Searching crystals of space group P3_221 for a given volume per atom

The task in this entry is to find, among 10 crystals of space group P3_221, one whose volume per atom is 16.152 Å³ within 0.300 Å³. Each candidate is calculated separately with SevenNet-l3i5 in SevenNet. Known beforehand is the mean atomic mass of each candidate. It is listed here.

\begin{tabular}{lr}
\hline
candidate & mean atomic mass (u) \\
\hline
AlBiO4 & 49.99 \\
AlPO4 & 20.33 \\
GeO2 & 34.88 \\
InNO4 & 32.14 \\
SnO2 & 50.24 \\
GaNO4 & 24.62 \\
AlNO4 & 17.50 \\
AlAsO4 & 27.65 \\
AlSbO4 & 35.46 \\
TiO2 & 26.62 \\
\hline
\end{tabular}

The choice is guided by a trend seen earlier for crystals of space group P3_221. Where the mean atomic mass is higher, the volume per atom is mostly larger as well.

The first candidate is AlPO4, and its volume per atom comes out as 13.780 Å³. That is too low, so I turn to a crystal with a higher mean atomic mass: AlAsO4, whose mean atomic mass is 27.65 u. It gives 14.503 Å³. To bring the value up I take InNO4, whose mean atomic mass of 32.14 u is higher. It yields 10.727 Å³. This goes against the rule: InNO4 lies further from the target than before. So mean atomic mass alone does not settle the matter, and I continue. Since the result lies below the target, I choose a candidate with a higher mean atomic mass. It is SnO2 (50.24 u), and the result is 18.015 Å³. Since the result lies above the target, I choose a candidate with a lower mean atomic mass. It is AlSbO4 (35.46 u), and the result is 16.099 Å³. With this result the crystal matches the target, and I stop.